A search of crystals that contain iron for a given net spin moment per atom

Out of 12 crystals that contain iron, I looked for one with a net spin moment per atom of 2.0 μB, within 0.1 μB. Each candidate was calculated in turn using r2SCAN in VASP. The crystal structures had already been relaxed with PBE before these calculations were done. The table below lists the density of states near the Fermi level of each candidate, taken from earlier calculations.

<table>
<tr><th>candidate</th><th>DOS within 0.2 eV of the Fermi level (states/eV per atom)</th></tr>
<tr><td>KFeSeS (Cc)</td><td>0.32</td></tr>
<tr><td>FeCo2Pd (P4mm)</td><td>0.78</td></tr>
<tr><td>Fe2SeI2O (P4mm)</td><td>0.60</td></tr>
<tr><td>FeCoNi (I4mm)</td><td>0.82</td></tr>
<tr><td>Fe6SiGe (P4/mmm)</td><td>0.45</td></tr>
<tr><td>TiFe3O6 (R3)</td><td>0.37</td></tr>
<tr><td>CaFeO2 (P4/mmm)</td><td>0.31</td></tr>
<tr><td>TaFePb2Se6 (Fm-3m)</td><td>0.43</td></tr>
<tr><td>FeNi (CsCl type)</td><td>1.32</td></tr>
<tr><td>Ba2NbFeO6 (Pmm2)</td><td>0.14</td></tr>
<tr><td>Fe4Co (R-3m)</td><td>0.43</td></tr>
<tr><td>FeCo (Cmmm)</td><td>0.50</td></tr>
</table>

Earlier results for crystals that contain iron show that those with a higher density of states near the Fermi level mostly have a larger net spin moment per atom, and this was used to guide the choice of candidates.

The calculation for Ba2NbFeO6, the first candidate, gives 0.5 μB. The value is below the target, so the next candidate has a higher density of states near the Fermi level. This is FeCo2Pd (0.78 states/eV per atom), which gives 1.7 μB. A linear estimate based on the last two results suggests a density of states near the Fermi level of about 0.94 states/eV per atom. Of the remaining crystals, FeCoNi (0.82 states/eV per atom) lies nearest to this, and its result is 1.8 μB. As this is too low, a crystal with a higher density of states near the Fermi level was needed, and FeNi, at 1.32 states/eV per atom, gives 1.9 μB. This is within the tolerance, so this crystal is the one that was being looked for.